**Which of the crystals of space group P-3m1 reaches a given Young's modulus**

The runs below search 11 crystals of space group P-3m1 for one whose Young's modulus is 91 GPa, allowing 10 GPa either way. Each run covers one candidate and uses PET-OMat-S in UPET.

The table below lists the mean nearest-neighbour distance of each candidate, taken from earlier calculations.

\begin{tabular}{lr}
\hline
candidate & mean nearest-neighbour distance (Å) \\
\hline
CoRh & 2.5135 \\
FeCo2Si6 & 2.3244 \\
CaGa2H2 & 1.8707 \\
TiAl2Co3 & 2.4960 \\
NbMo5N6 & 2.1785 \\
Ba3SeS2 & 3.2547 \\
Sc2TiRu3 & 2.7017 \\
TiNbCrN3 & 2.1059 \\
BaPb2S3 & 3.0617 \\
Ba2SrSi6 & 2.7191 \\
Ge2SnTe2Se & 2.9721 \\
\hline
\end{tabular}

Among crystals of space group P-3m1, earlier results suggest that the Young's modulus mostly falls as the mean nearest-neighbour distance rises. The search uses this to choose the next candidate.

The first candidate is Sc2TiRu3, and its Young's modulus comes out as 167 GPa. That is above the target. The next candidate therefore has a larger mean nearest-neighbour distance: Ge2SnTe2Se, at 2.9721 Å, which gives 66 GPa. The last result is too low, so a crystal with a smaller mean nearest-neighbour distance is next: Ba2SrSi6, whose mean nearest-neighbour distance is 2.7191 Å. It gives 87 GPa. This is the crystal that was looked for, found after three runs.